# Search over strain along [001] under uniaxial stress for a wanted minimum direct gap of BaLiGaP2 (I-4m2)

Which strain along [001] under uniaxial stress gives BaLiGaP2 (I-4m2) a minimum direct gap of 0.392 eV within 0.020 eV? Runs with WC in SIESTA answer this. Prior structure relaxation: PBEsol. The available settings are limited to -2, -1, 0, +1 and +2 %.

At -1 % the value is 0.315 eV. The result is too low, but a single run does not give the direction. At +1 %: 0.487 eV. The last two runs, joined by a straight line, put the target near -0.1 %. At 0 %, the closest setting available: 0.402 eV. That matches 0.392 eV within tolerance, and the search stops here, after three runs.